Screening films that contain mercury for a chosen ionisation energy

Here 10 films that contain mercury are screened for an ionisation energy of 6.084 eV, with a tolerance of 0.040 eV, by calculating one candidate after the other with r2SCAN in VASP.

Here are the values of mean nearest-neighbour distance for the candidates, all from earlier calculations:

| candidate | crystal structure | film | mean nearest-neighbour distance (Å) |
|---|---|---|---|
| CdHg4S5(100) | Imm2 | 4.2 Å | 2.472 |
| ZnHg4Te5(11-20) | R3m | 6.8 Å | 2.740 |
| ZnHgTeSe(11-20) | P3m1 | 12.9 Å | 2.528 |
| HgCdTe2(11-20) | P3m1 | 4.6 Å | 2.753 |
| Zn2HgTe3(11-20) | P3m1 | 4.4 Å | 2.607 |
| ZnHgTeS(11-20) | P3m1 | 4.3 Å | 2.383 |
| MgHg2S3(11-20) | P3m1 | 4.1 Å | 2.420 |
| ZnHgSeS(11-20) | P3m1 | 6.1 Å | 2.362 |
| ZnHg2Te3(010) | Imm2 | 13.8 Å | 2.702 |
| ZnBeHgTe3(010) | Cm | 4.3 Å | 2.474 |

Earlier results for films that contain mercury show that those with a larger mean nearest-neighbour distance mostly have a lower ionisation energy, which helps guide the choice of the next candidate. Starting with HgCdTe2(11-20), the calculation gives 5.594 eV. That is too low, so the next candidate should have a mean nearest-neighbour distance that is smaller: ZnHgTeSe(11-20), with 2.528 Å. It gives 5.529 eV. The result for ZnHgTeSe(11-20) moved away from the target, against the rule of thumb, so the mean nearest-neighbour distance is evidently not all that matters. The search continues regardless. Being too low, this calls for a candidate with a mean nearest-neighbour distance that is smaller. ZnHgSeS(11-20), at 2.362 Å, gives 6.102 eV. This is the one we were after, which ends the search after three runs.